At what biaxial strain in the (0001) plane does VC (WC type) reach a Fermi velocity of 2.619 ×10⁵ m/s, to within 0.005 ×10⁵ m/s? Calculations with PBE in FLEUR can settle this. The crystal structures were relaxed beforehand with PBEsol, not with the method used for these values. You can't pick an arbitrary value here. Runs are possible only at -2, -1, 0, +1 and +2 %.

The first run, at +1 %, gives 2.663 ×10⁵ m/s. Too high, but a single run doesn't show the trend. A second run at +2 % gives 2.617 ×10⁵ m/s. That is within the tolerance, so the search stops here. For exactly 2.619 ×10⁵ m/s, interpolation between the runs gives about +1.96 %.